# YSc3Ga2N6 (Pmm2): share of Sc replaced by Al required for a target volume per atom

The aim is the share of Sc replaced by Al that brings the volume per atom of YSc3Ga2N6 (Pmm2) to 9.83 Å³, within 0.07 Å³. Calculations with PET-OMAD-S in UPET 0.3.1 answer this. Computations were restricted to 0, 33.3, 66.7 and 100 %.

Starting at 0 %, the result is 11.20 Å³.

With the first run at an end of the range and its value too high, the remaining candidates all lie on one side. 66.7 % comes next and yields 10.27 Å³.

A linear estimate from the last two runs puts the target at about 98 %. The nearest setting available is 100 %, which gives 9.79 Å³.

The target of 9.83 Å³ is thus met within tolerance, after three runs.